### Which biaxial strain in the (110) plane gives Ba2TiNbO6 (P4/mmm) the wanted mean nearest-neighbour distance

The aim is the biaxial strain in the (110) plane at which the mean nearest-neighbour distance of Ba2TiNbO6 (P4/mmm) comes to 2.190 Å, within 0.002 Å. The runs use PBEsol in VASP. The accessible settings are limited to -2, -1, 0, +1 and +2 %.

At 0 %, the first run yields 2.174 Å. It is known that stretching a crystal usually moves its atoms apart. The value so far is too low, so the search continues with +1 %, which yields 2.182 Å.

A straight line through the last two runs reaches the target at about +2.0 %. The nearest available setting, +2 %, gives 2.189 Å. This is within the tolerance, so the search ends.

The complete list of runs, in the sequence they were carried out, is given here.

<table>
<tr><th>strain (%)</th><th>mean nearest-neighbour distance (Å)</th></tr>
<tr><td>0</td><td>2.174</td></tr>
<tr><td>1</td><td>2.182</td></tr>
<tr><td>2</td><td>2.189</td></tr>
</table>